Search for the biaxial strain in the (001) plane that gives LuAl3 (Cu3Au type) a target maximum zone-centre phonon frequency without LO shift

Sought: the biaxial strain in the (001) plane at which the maximum zone-centre phonon frequency without LO shift of LuAl3 (Cu3Au type) reaches 284 cm⁻¹, within 1 cm⁻¹. This is answered by calculations with PBEsol in VASP. The available settings are limited to -1, 0, +1 and +2 %.

First, 0 % is tried, giving 287 cm⁻¹. The result exceeds the target. To learn the direction, a second run is made at -1 %. It gives 297 cm⁻¹. The last step went the wrong way. On the other side, +2 % gives 280 cm⁻¹. The last two runs, joined by a straight line, point to about +1.3 %. At +1 %, the nearest available, 284 cm⁻¹ is obtained. This is close enough to the target. The search was completed in four runs.

For reference, the runs are tabulated below in the order in which they were made.

| strain (%) | max. phonon at Γ, no LO shift (cm⁻¹) |
|---|---|
| 0 | 287 |
| -1 | 297 |
| 2 | 280 |
| 1 | 284 |